Among 13 crystals that contain selenium, we look for one with a longitudinal speed of sound of 3.37 km/s, within 0.05 km/s. Each candidate is calculated in turn, using SevenNet-l3i5 in SevenNet.

From earlier calculations, the candidates have these values of volume per atom:

| candidate | volume per atom (Å³) |
|---|---|
| ZnHgSe2 (P3m1) | 27.147 |
| CoAuSe4 (P2_1/c) | 19.837 |
| Mg2ZnCdSe4 (C2/m) | 21.321 |
| Hg3TeSe2 (Imm2) | 32.861 |
| Cd2HgSe2S (I-4m2) | 28.980 |
| Mg2Zn3TeSe4 (R3m) | 26.218 |
| Sn4TeSe3 (Cmmm) | 28.927 |
| Mn2Cd2Te3Se (P3m1) | 25.416 |
| ZnHg4Te4Se (I-4) | 34.099 |
| ZrHfSe4 (P2_1/m) | 23.381 |
| GePbSeS (P4/mmm) | 25.455 |
| Al2TeSeS (Cc) | 28.338 |
| Zn3CdTe2SeS (Amm2) | 27.179 |

In earlier results for crystals that contain selenium, candidates with a larger volume per atom have mostly had a lower longitudinal speed of sound, which points the search in a useful direction. The first candidate is ZrHfSe4, with a longitudinal speed of sound of 3.79 km/s. To bring the value down, we pick Zn3CdTe2SeS, whose volume per atom of 27.179 Å³ is larger. This yields 3.81 km/s. This is a step in the wrong direction: Zn3CdTe2SeS departs from the target despite the rule of thumb. So the volume per atom does not decide everything, and we carry on. To bring the value down, we pick Hg3TeSe2, whose volume per atom of 32.861 Å³ is larger. This yields 2.73 km/s. A straight line through the last two results puts the target at a volume per atom of about 29.494 Å³. Of the candidates left, Cd2HgSe2S comes nearest (28.980 Å³), and it gives 3.35 km/s. Since the result lies within the tolerance, this is the crystal sought and no further candidates need checking.